The aim is to find, among 12 crystals that contain niobium, one with a formation energy of -2.651 eV/atom (tolerance 0.100 eV/atom). Each candidate is calculated in turn with PBE in CP2K 2026.2. For reference, here is the mean nearest-neighbour distance of every candidate, taken from earlier calculations:

| candidate | structure | mean nearest-neighbour distance (Å) |
|---|---|---|
| Sr2ScNbO6 | P4/mmm | 2.155 |
| NbSi2Ge2C | Imm2 | 2.185 |
| Zr2NbCN2 | P3m1 | 2.259 |
| TiNbN2 | C2/m | 2.132 |
| NbAlPb2O6 | Pmm2 | 2.048 |
| NbWMo2Ge8 | Pmmm | 2.722 |
| Ta2Nb3C5 | Amm2 | 2.263 |
| HfNbC2 | R-3m | 2.263 |
| HfTa2NbN4 | P-6m2 | 2.210 |
| Nb3Ge | Cu3Au type | 2.910 |
| KLiTaNbO6 | R3 | 2.004 |
| Li3NbS4 | P-43m | 2.381 |

Earlier results for crystals that contain niobium show that those with a larger mean nearest-neighbour distance mostly have a higher formation energy. That guides the choice here. First candidate: HfNbC2, with a formation energy of -0.873 eV/atom. That is above target. Next is KLiTaNbO6, with a smaller mean nearest-neighbour distance of 2.004 Å. Result: -2.594 eV/atom. This crystal meets the target within the tolerance. Total: two runs.